## Finding the biaxial strain in the (0001) plane that gives MgZn4SeS4 (R3m) a target mean nearest-neighbour distance

The aim of this search is to find the biaxial strain in the (0001) plane at which the mean nearest-neighbour distance of MgZn4SeS4 (R3m) reaches 2.3726 Å, within 0.0010 Å. Each run is a PET-MAD-S 1.6 calculation in UPET. The set of settings for which runs can be carried out is fixed to -1.2, 0, +1.2 and +2.4 %.

Starting at 0 %, the calculation returns 2.3561 Å. A result that is too low can be corrected with a known relation, namely that stretching a crystal usually moves its atoms apart. Following it, the search continues at +2.4 %, which gives 2.3730 Å. That is close enough to the target of 2.3726 Å, and the search stops after two runs.